Screening crystals that contain gallium by longitudinal speed of sound

We look for a crystal with a longitudinal speed of sound of 4.808 km/s within 0.100 km/s among 14 crystals that contain gallium. Each candidate gets its own LDA calculation in the unnamed code.

The table below lists the mean nearest-neighbour distance for each candidate, taken from earlier calculations.

| candidate | structure | mean nearest-neighbour distance (Å) |
|---|---|---|
| GaNiAs | half-Heusler | 2.429 |
| Ga2In2SbP3 | Cmm2 | 2.443 |
| Ga2AsP | P3m1 | 2.361 |
| MnGaNiRh | Pmmm | 2.518 |
| Ga2BP3 | Cc | 2.084 |
| Sc3GaInN5 | R3m | 2.195 |
| Ga2AsP | R3m | 2.357 |
| ScAlGa2O6 | Cm | 1.852 |
| ScAlGa2Se6 | R3 | 2.504 |
| ScAl2GaO6 | R3 | 1.882 |
| GaIn3SbP3 | R3m | 2.468 |
| ScGaO3 | R-3 | 1.947 |
| MnGaCo2 | Heusler | 2.412 |
| Sc2GaCo | P4/mmm | 2.695 |

Among crystals that contain gallium, a larger mean nearest-neighbour distance mostly goes with a lower longitudinal speed of sound, according to earlier results. This guides our choice of candidates.

The first candidate is GaIn3SbP3, and its longitudinal speed of sound comes out as 4.583 km/s. We need a smaller mean nearest-neighbour distance and take GaNiAs, with 2.429 Å. It returns 4.873 km/s. This meets the target 4.808 km/s, so this crystal is the one we look for. The search ends after two runs.